I ask at which share of Se replaced by S the volume per atom of Pb2TeSe (Pmmm) reaches 30.62 Å³, within 0.07 Å³, and answer it with HSE06 calculations in the unnamed plane-wave code. For this question I am restricted to runs at 0, 33.3, 66.7 and 100 %.

The run at 0 % comes first and gives 32.00 Å³.

The first run used a setting at one end of the available range, and its result was too high. Only the settings on one side of it are left, so I run 66.7 % next. It gives 31.11 Å³.

The last step went the right way but not far enough, so I go on to 100 %. It gives 30.61 Å³.

The result falls inside the tolerance, and I stop the search at this point.

Exactly 30.62 Å³ would, by interpolation between the runs, lie at about 99.3 %.